## Setting the strain along [010] under uniaxial stress to obtain a target mean nearest-neighbour distance for Si2Ge3Sn3 (Pmm2)

In this exercise we ask at which strain along [010] under uniaxial stress the mean nearest-neighbour distance of Si2Ge3Sn3 (Pmm2) reaches 2.5512 Å, within 0.0006 Å. We answer the question with PBE+D3(BJ) calculations in CP2K 2026.2. For this task, the runs have been set up at -1, 0, +1 and +2 % and at no other settings.

As a starting point we take 0 %, and the result is 2.5561 Å.

Since the value is too high and stretching a crystal usually moves its atoms apart, there is no need to test settings on the other side. The next run, at −1 %, produces 2.5515 Å.

That is close enough to the target of 2.5512 Å, and the search stops after two runs.